### Finding the share of Sn replaced by Ca that gives SnSe (rock salt) a chosen Debye temperature

Suppose we need the Debye temperature of SnSe (rock salt) to be 339 K, within 5 K. We find the share of Sn replaced by Ca that achieves this by calculating with PET-MAD-S 1.6 in UPET at one setting after another. Keep in mind that the search is limited to the settings 0, 25, 50, 75 and 100 %, because runs can only be carried out at these.

At 75 %, the starting point, the calculation yields 304 K. This is too low, and a single run does not tell us which way to go. So we make a second run, at 50 %, which gives 270 K. The last step went the wrong way, so we try 100 %, on the other side. It gives 338 K. This meets the target within the tolerance, and the search stops here. All together, three runs were made.